# Search among crystals that contain bromine for a chosen band gap

The question here is which of 10 crystals that contain bromine has a band gap of 4.2 eV, within 0.2 eV. The band gap was calculated with PBE+D3(BJ) in GPAW 26.7.0, for one candidate at a time. All structures were taken from an earlier relaxation with PBE. The mean atomic mass of every candidate is known in advance and is listed below.

```
candidate     structure  mean atomic mass (u)
Cs2ZnSnBr6         I4/m                    93
Cs2SnI3Br3         Fmm2                   112
Li6Br3N            I4/m                    30
Cs2InBiBrCl5       I4mm                    85
Cs2InBiBr6        Fm-3m                   107
Au4Br2N3Cl           C2                   103
Li6BrClO2        P4/mmm                    19
Au4BrN3Cl2           C2                    98
Cs2InBiBr5Cl       I4mm                   102
SrBrF            P4/nmm                    62
```

For crystals that contain bromine, earlier results indicate that the band gap is mostly smaller where the mean atomic mass is higher. The choice of candidates follows this trend.

The search begins with Cs2InBiBr5Cl. Its band gap is 0.9 eV. This is below the target, so we turned to SrBrF, whose mean atomic mass of 62 u is lower. Its result is 5.0 eV. This is too high, so the next candidate should have a higher mean atomic mass. We chose Cs2ZnSnBr6, with a mean atomic mass of 93 u, which gives 1.1 eV. Since the result is too low, we moved to a lower mean atomic mass and calculated Cs2InBiBrCl5 (85 u), obtaining 1.4 eV. The search did not yield a suitable crystal for the target of 4.2 eV. Based on the values obtained and the rule used to choose candidates, such a crystal should have a mean atomic mass between 62 u and 85 u. There is no untried candidate in this range. The nearest value was that of SrBrF, 5.0 eV.